Search for the biaxial strain in the (010) plane that brings the density of ZnCd3Se4 (Cm) to 5.68 g/cm³, within 0.02 g/cm³, using Stillinger-Weber calculations in LAMMPS 22 Jul 2025. Possible settings for the runs: -2, -1, 0, +1 and +2 % only.

At 0 % the result is 5.65 g/cm³. As the value is too low and stretching a crystal usually lowers its density, the search moves to -1 %. This gives 5.73 g/cm³. Result: no setting found. -1 % and 0 % bracket the target of 5.68 g/cm³ but both miss it by more than the tolerance, and no setting lies between them. Best is 0 % (5.65 g/cm³). Linear estimate for the target: about -0.4 %.